The aim is to find the strain along [110] under uniaxial stress at which the volume per atom of TaCo6W (P4/mmm) reaches 12.22 Å³, within 0.01 Å³. Calculations with EAM in LAMMPS are used to answer this. The choice is limited to -3.6, -2.4, -1.2 and 0 %, because runs were possible only at these settings.

The first run, at −3.6 %, gives 12.18 Å³. Up to this point the value was too low. It is known that stretching a crystal usually gives it more volume, so the search moved to −2.4 % and obtained 12.23 Å³.

This meets the target within the tolerance, which ended the search. An interpolation between the runs gives about −2.64 % as the setting for exactly 12.22 Å³.